Using CP2K 2026.2 with optB88-vdW, we search for the biaxial strain in the (0001) plane at which HfSnO3 (R-3) has a volume per atom of 17.263 Å³, to within 0.030 Å³. Runs can be done at -4.5, -3, -1.5 and 0 %, but not at any setting in between or beyond.

We start at 0 % and get 17.544 Å³. So far the value is too high. Since stretching a crystal usually gives it more volume, the next setting to try is −1.5 %, which gives 17.362 Å³.

From a straight line through the two latest results, the target should be reached at about −2.3 %. Running at −3 %, the nearest option, gives 17.249 Å³. This lies within the tolerance, and we stop here after three runs.